For Cs2PbO3 (Cmc2_1), the question was which strain along [001] under uniaxial stress would bring the density to 6.297 g/cm³, within 0.005 g/cm³. Runs with PET-MAD-S 1.6 in UPET 0.3.1 were made to settle it. Only -1, 0, +1 and +2 % were open to calculation, so the answer had to be chosen from among these values.

The search started with a run at 0 %, which gave 6.366 g/cm³. Given a value that was too high, and given that stretching a crystal usually lowers its density, the search moved to +1 %. The calculation returned 6.332 g/cm³.

From the last two runs, a linear estimate put the target at about +2.0 %. The nearest setting we could use was +2 %. It gave 6.299 g/cm³. With the result inside the tolerance around the target of 6.297 g/cm³, the search finished after three runs.